Out of 14 crystals of space group Pmm2 that contain phosphorus, the aim was to find one with a maximum zone-centre phonon frequency without LO shift of 319.84 cm⁻¹, allowing 10.00 cm⁻¹. Candidates were calculated one after another with PET-OMAD-S in UPET 0.3.1. Before any runs were made, the mean atomic mass of every candidate was available, and the table listed it.

\begin{tabular}{lr}
\hline
candidate & mean atomic mass (u) \\
\hline
AlIn3As2P2 & 72.90 \\
AlIn3Sb3P & 95.96 \\
Al2Ga2PN3 & 33.30 \\
BaPbPI & 125.60 \\
Ta2ReMoP4 & 95.99 \\
Ga8SbAs6P & 72.50 \\
Ta2WMoP4 & 95.70 \\
Al8SbAs6P & 51.13 \\
Pb3SbP & 154.87 \\
GaIn3As2P2 & 78.25 \\
Ga3BSbP3 & 54.33 \\
AlGa3SbP3 & 56.35 \\
Cd3BiP & 115.44 \\
In8SbAs6P & 95.05 \\
\hline
\end{tabular}

The choice was guided by earlier results for crystals of space group Pmm2 that contain phosphorus: among them, a higher mean atomic mass mostly came with a lower maximum zone-centre phonon frequency without LO shift. For the first candidate, Al8SbAs6P, the calculation gave 393.48 cm⁻¹. Being too high, the result led to the choice of Ga8SbAs6P, a crystal with a higher mean atomic mass of 72.50 u, which yielded 335.26 cm⁻¹. A straight line through the last two results put the target at a mean atomic mass of about 78.16 u. Of the remaining candidates, GaIn3As2P2 came nearest, at 78.25 u, and gave 324.67 cm⁻¹. This crystal fell within the tolerance, so the search was complete after three runs.